This entry determines the biaxial strain in the (11-20) plane at which the strain normal to the plane of Os4Si3Ge (R3) reaches −0.604 %, within 0.200 %, using MACE-MPA-0 calculations in MACE. Of all possible settings, only -3, -1.5, +1.5 and +3 % are covered by calculations.

The search begins at −3 %, with a result of 1.655 %. The value so far is too high. Since a crystal that is stretched in a plane usually gets thinner across it, the next setting is −1.5 %, on the side this points to. It gives 0.577 %. On a straight line through the previous two results the target falls at about +0.1 %. Running at +1.5 %, the nearest setting, gives −0.624 %. Here the result is close enough to −0.604 % to fall within the tolerance, which ends the search.